### Finding the biaxial strain in the (100) plane at which HfTiN2 (P4/mmm) attains a chosen in-plane stress

At what biaxial strain in the (100) plane does HfTiN2 (P4/mmm) reach an in-plane stress of 2.908 GPa, within 0.600 GPa? I addressed this with a series of PBEsol calculations in Quantum ESPRESSO. Calculations can be carried out only at the following settings: -1, -0.5, +0.5 and +1 %.

The initial calculation at +1 % resulted in 5.780 GPa. It is known that more stretching needs more tensile stress. As my value so far was too high, I moved to +0.5 %, where the calculation gave 2.954 GPa. This lies within the tolerance around the target of 2.908 GPa, so I ended the search after two runs.